Our task is to find the biaxial strain in the (0001) plane that brings the mean nearest-neighbour distance of Al2GaAs2P (P3m1) to 2.4258 Å, within 0.0010 Å. Each trial is a calculation with PBEsol, run in VASP. The choice is restricted. Runs are possible at -1, 0, +1 and +2 %, and not at values in between.

The search begins at -1 %, and this run gives 2.3966 Å. Here the result is too low. Since stretching a crystal usually moves its atoms apart, we can tell where to look rather than guess. The next run uses +1 %, and it yields 2.4184 Å. Drawing a straight line through the last two results, we expect the target near +1.7 %. We run at +2 %, the closest setting available, and obtain 2.4252 Å. This meets the target of 2.4258 Å within the tolerance. The search took three runs.